Sought is the strain along [11-20] under uniaxial stress at which AlGaCu2O4 (P-3m1) has a transverse strain of −0.11 %, within 0.02 %. Calculations with LDA in CP2K are used. Only -1, -0.5, +0.5 and +1 % are supported as settings for new runs.

The calculation at +1 % yields −0.20 %. It is known that a crystal that is stretched in one direction usually shrinks across it. With the current value too low, −0.5 % was therefore chosen next, and 0.10 % was obtained. The linear estimate based on the last two runs is +0.55 %. Taking the nearest available setting, +0.5 %, yields −0.10 %. This result lies within the tolerance of the target value, so no further runs were made.

Listed below are all of the runs mentioned, in the order in which they were performed.

| strain (%) | transverse strain (%) |
|---|---|
| 1 | −0.20 |
| −0.5 | 0.10 |
| 0.5 | −0.10 |